We look for the pressure at which Ta3Al3C5 (P6_3/mmc) has a lattice parameter a of 3.206 Å, within 0.003 Å. The runs use MACE-MPA-0 in MACE. The search is limited to 0, 5, 10, 15 and 20 GPa. Runs at other settings are not possible.

A first calculation at 0 GPa returns 3.237 Å. So far the result is too high. We know that pressure usually shortens the lattice parameters. This points to 5 GPa, which gives 3.221 Å. A straight line through the last two points gives about 9.7 GPa. The nearest available setting is 10 GPa. It yields 3.206 Å. This lies within the tolerance of the target. The search took three runs.